Target: volume per atom of AlSb (zinc blende) equal to 29.77 Å³, within 0.08 Å³. The biaxial strain in the (111) plane needed is found from PBEsol calculations in VASP. Only the settings -2, -1, 0, +1 and +2 % are available for calculation.

At 0 %, 29.34 Å³ is obtained. Because stretching a crystal usually gives it more volume, and the value obtained so far is too low, the search was moved to +2 %. This run gave 30.19 Å³.

By a straight line through the two latest results, the target lies at about +1.0 %. The run at +1 %, nearest to it, gives 29.76 Å³. The value is within the tolerance, and the search was stopped here, after three runs.